# Finding the strain along [110] under uniaxial stress at which SnPb3Te3Se (P4/mmm) reaches the wanted density

I wanted to find the strain along [110] under uniaxial stress at which SnPb3Te3Se (P4/mmm) has a density of 7.847 g/cm³ (tolerance 0.008 g/cm³), so I ran UPET with PET-OMAD-S at several settings. Any run I do has to be at one of -1, -0.5, 0, +0.5 and +1 %, as no other settings are possible.

Starting at -0.5 %, I got a value of 7.920 g/cm³. The value so far was too high. Since stretching a crystal usually lowers its density, I knew which side to go to, and the next run at +0.5 % gave 7.843 g/cm³. Close enough to the target, so I stopped here.